# Picking a crystal by its elastic constant C11 from among crystals that contain germanium

Which of 10 crystals that contain germanium has an elastic constant C11 of 133.0 GPa, within 9.0 GPa? I calculated the elastic constant C11 with MACE-MPA-0 in MACE, one candidate at a time.

Earlier calculations already give the formation energy of each candidate, and I have collected them in the table below.

```
candidate,structure,formation energy (eV/atom)
NbGeO4,R-3m,-1.90
HfNbGe2O8,P422,-2.45
MgCdGeSnO6,R3,-1.85
Ba2ZrGeO6,P4/mmm,-2.80
Ta3Co3SiGe2,P-6,-0.44
CuGeSbSe,R3m,-0.11
Cr2AlGe,P6_3/mmc,0.17
BaSrHfGeO6,F-43m,-2.94
Ge3As4,P31c,0.11
PdMoGe,P4/nmm,-0.21
```

Earlier results for crystals that contain germanium show that those with a higher formation energy mostly have a lower elastic constant C11, and I used this to guide my choice. I started with MgCdGeSnO6, which gives 303.7 GPa. That is too high, so next comes a crystal with a higher formation energy: Cr2AlGe, with 0.17 eV/atom. It gives 109.6 GPa. Drawing a straight line through the last two results, I expect the target near a formation energy of −0.07 eV/atom. The closest candidate left is CuGeSbSe, at −0.11 eV/atom, which gives 79.9 GPa. Against the rule of thumb, the result for CuGeSbSe drifted away from the target. The formation energy alone does not decide, and I went on. Falling short of the target, I turned to a crystal with a lower formation energy, Ta3Co3SiGe2 at −0.44 eV/atom. It gives 291.5 GPa. Fitting a straight line to the last two results suggests a formation energy of about −0.19 eV/atom. The nearest remaining candidate, PdMoGe with −0.21 eV/atom, gives 138.6 GPa. With this, the search is over: this crystal is the one I was after.